For KSn3P3 (Pnma), the task is to tune the strain along [010] under uniaxial stress until the minimum direct gap is 1.30 eV to within 0.01 eV. The calculations were done with PBEsol in CP2K 2026.2. The structures themselves come from an earlier relaxation with PBE, not with the method used here. Keep in mind that runs are only possible at -3.6, -2.4, -1.2 and 0 %, so the answer has to be one of those settings.

Starting at 0 %, the result is 1.09 eV. That first value was too low, and because it came from the setting at the edge of the range, there's just one direction left to try. -2.4 % came next and gave 1.30 eV. This one is inside the tolerance, which ends the search.